Among 11 crystals that contain zinc, one is sought whose band gap lies within 0.06 eV of 1.31 eV. Each candidate is calculated in turn with HSE06@PBE in GPAW. Before these calculations, all structures were relaxed with PBEsol. Below is the known mean atomic mass of every candidate.

| candidate | mean atomic mass (u) |
|---|---|
| Mg3ZnSe2S2 (Cmmm) | 45.04 |
| MgZn2Te3 (P6_3mc) | 89.64 |
| ZnPbS2 (Cm) | 84.17 |
| Zn2Cd4Te3Se3 (Cm) | 100.01 |
| ZnTe (P6_422) | 96.49 |
| Zn2CdHgTe4 (I-4) | 119.27 |
| Mg3ZnS4 (P-6m2) | 33.32 |
| MgZn2Te3 (Imm2) | 89.64 |
| SrZnPF (P4/nmm) | 50.74 |
| Zn4Te3Se (Pmm2) | 90.41 |
| ZnGa2O4 (spinel) | 38.40 |

Among crystals that contain zinc, earlier calculations indicate that a higher mean atomic mass usually goes with a smaller band gap, and the search is guided accordingly. Candidate 1: ZnPbS2. Result: 1.59 eV. Too high. Moving to a higher mean atomic mass, the search takes Zn4Te3Se, whose mean atomic mass is 90.41 u, and obtains 1.97 eV. Deviation from the rule for Zn4Te3Se: result further from target. The mean atomic mass is not all that counts. Search continued. Since the value lies above the target, Zn2CdHgTe4 is chosen for its higher mean atomic mass of 119.27 u. Its result is 1.35 eV. This crystal meets the target of 1.31 eV, which concludes the search after three runs.